We look among 13 crystals of space group R3m for one with a band gap of 4.08 eV, within 0.20 eV. The band gap is calculated for one candidate at a time, with HSE06@PBE in GPAW 26.7.0. The crystal structures were relaxed with r2SCAN beforehand. The table lists the mean atomic mass of each candidate, which is already known.

```
candidate   mean atomic mass (u)
CdPbTeSe                   131.5
InAlN2                      42.5
RbGeI3                     107.8
GeTe                       100.1
GaBN2                       27.1
K4ZnAsP                     46.8
RbClO3                      33.8
CsRbBr2O6                   47.4
Cs2CdSeSO6                  53.2
CdPbSeS                    107.7
Cs2SnI3Br3                 111.7
HfSiGe4N8                   43.5
Y2ZnP2Br2                   66.4
```

Among crystals of space group R3m, those with a higher mean atomic mass mostly have a smaller band gap, according to earlier results. The search uses this trend.

We start with CdPbTeSe. It gives 1.23 eV. Since this is too low, a crystal with a lower mean atomic mass is taken next: Y2ZnP2Br2, with a mean atomic mass of 66.4 u, which gives 0.89 eV. The value for Y2ZnP2Br2 moved away from the target. Thus mean atomic mass is not the only factor. We go on. Since the value is too low, we try GaBN2. Its mean atomic mass of 27.1 u is lower. The result is 4.18 eV. The result is close enough to 4.08 eV, so this is the crystal looked for.